**Which biaxial strain in the (001) plane gives YTi2S4I (P4/mmm) the wanted density of states near the Fermi level**

I looked for the biaxial strain in the (001) plane that gives YTi2S4I (P4/mmm) a density of states near the Fermi level of 0.71 states/eV per atom, allowing 0.01 states/eV per atom either way. The calculations use r2SCAN in VASP 6.6.1. The available runs cover -3, -2, -1 and 0 % and nothing in between.

Starting at 0 %, I obtain 0.58 states/eV per atom.

My first run used a setting at one end of the available range, and the value came out too low. That left only the settings on one side. I ran −1 % next, and it gave 0.60 states/eV per atom.

The last step went the right way but not far enough, so I go further, to −2 %. It gives 0.61 states/eV per atom.

Right direction, but not far enough. At −3 % the result is 0.71 states/eV per atom.

This result meets the target within the tolerance, and four runs were enough.